For NiPt3Si3Ge (Pm), we look for the pressure at which the lattice parameter c equals 6.00 Å within a tolerance of 0.01 Å. The answer is found by running PBE calculations in CP2K 2026.2 at several settings. Because runs are possible only at 0, 4, 8, 12 and 16 GPa, any setting outside this list lies beyond what the data set can address.

The initial run is made at 12 GPa and gives 5.88 Å. The value so far was too low, and since pressure usually shortens the lattice parameters, the search moved to 8 GPa, which gave 5.91 Å. Drawing a straight line through the two most recent results puts the target at about -4.0 GPa. The closest setting that can be used is 0 GPa, which gives 6.00 Å. This meets the target of 6.00 Å within the tolerance, and the search stopped after three runs in total.